This search targets a mean nearest-neighbour distance of 2.474 Å (within 0.001 Å) for CdS (zinc blende), varying the thickness of a film with (110) faces. All runs use PBEsol in VASP. Runs can be performed at 6.2, 10.3, 14.4 and 18.6 Å, but not at any intermediate setting.

A first run at 18.6 Å gives 2.499 Å. Starting from an extreme setting, the first result came out too high. This leaves the settings on one side only, and the next run, with 10.3 Å, yields 2.484 Å. The trend is right but the step was too short, so we run at 6.2 Å and get 2.474 Å. This is within the tolerance, so the search ends here after three runs.